# Selecting from films with (100) faces by ionisation energy

One candidate at a time, calculations with PBE in GPAW 26.7.0 with local orbitals determine the ionisation energy until one of 11 films with (100) faces gives 5.998 eV within 0.100 eV.

The following table gives the band gap of each candidate from earlier calculations.

| candidate | crystal structure | film | band gap (eV) |
|---|---|---|---|
| Li3Be5Ag2As5(100) | – | 9 Å, Ag at the surface | 0.5 |
| HfSnO4(100) | Cmmm | 10.3 Å | 0.9 |
| ZrTiO4(100) | I-4m2 | 3.9 Å | 3.4 |
| Li3AgBrCl3(100) | I4mm | 12.9 Å | 2.5 |
| Cs2CdCl4(100) | I4/mmm | 8.1 Å | 3.0 |
| Hf2SO3(100) | – | 10 Å, S at the surface | 1.5 |
| GaIn2Sb3(100) | I-4m2 | 6.9 Å | 0.2 |
| InAuAsCl(100) | Pmn2_1 | 4.1 Å | 1.1 |
| Ga5Sb2As3(100) | C2 | 9.4 Å | 0.9 |
| BaS2(100) | Cmmm | 8.6 Å | 1.0 |
| SiGeN2O(100) | P2_1 | 9.7 Å | 2.8 |

In earlier results for films with (100) faces, the ionisation energy is mostly higher when the band gap is larger. The candidates are chosen with this in mind.

A calculation for Li3Be5Ag2As5(100), the first candidate, gives an ionisation energy of 4.551 eV. Since the value lies below the target, the search picks InAuAsCl(100), whose band gap of 1.1 eV is larger. It gives 5.431 eV. A straight line through the last two results reaches the target at a band gap near 1.5 eV. Nearest among those left is Hf2SO3(100) (1.5 eV), with a result of 6.611 eV. The search ends without a match. The results so far and the rule that guides the search place the wanted crystal at a band gap between 1.1 eV and 1.5 eV, but no untried candidate falls in that range. The closest result belongs to InAuAsCl(100), at 5.431 eV.